**The band gap of crystals that contain aluminium: a search for a set value**

The task is to find a crystal with a band gap of 1.8 eV, within 0.2 eV. There are 11 crystals that contain aluminium to choose from. We calculate them one by one with HSE06@PBE in GPAW. Before these calculations, all structures had been relaxed with r2SCAN. Each candidate's mean atomic mass is known in advance. It is listed below.

```
candidate,mean atomic mass (u)
AlGa3InAs4P (Cm),68.2
Al2SiO5 (C2/c),20.3
AlGaInAs3 (P3m1),72.7
YAlO3 (Imma),32.8
Sr2AlGaSi2H2 (Pm),41.3
LaAl4Bi3O12 (Im-3m),53.3
La2AlBiO6 (P-6m2),61.0
AlGa5As4P2 (Pmm2),61.4
Al3B5N8 (Cm),15.4
Al5InSb2As4 (Pm),66.1
CsAlSiO4 (P6_3),36.0
```

Earlier results hold a useful hint for crystals that contain aluminium. Those with a higher mean atomic mass tend to have a smaller band gap. So the mean atomic mass guides the search. First we calculate CsAlSiO4. Its band gap is 6.5 eV. This is too high. So we pick a crystal with a higher mean atomic mass: AlGaInAs3, with 72.7 u. It gives 0.9 eV. Linear estimate puts the mean atomic mass at about 66.8 u, so Al5InSb2As4 (66.1 u) is next. It gives 1.3 eV. A linear estimate through the two most recent results gives a mean atomic mass of about 57.8 u. Of the candidates still available, La2AlBiO6 lies nearest at 61.0 u, and its result is 3.2 eV. The straight line through the last two results reaches the target at a mean atomic mass of about 64.8 u, and AlGa5As4P2 (61.4 u) is closest among those left. It gives 1.9 eV. With this crystal the search is complete.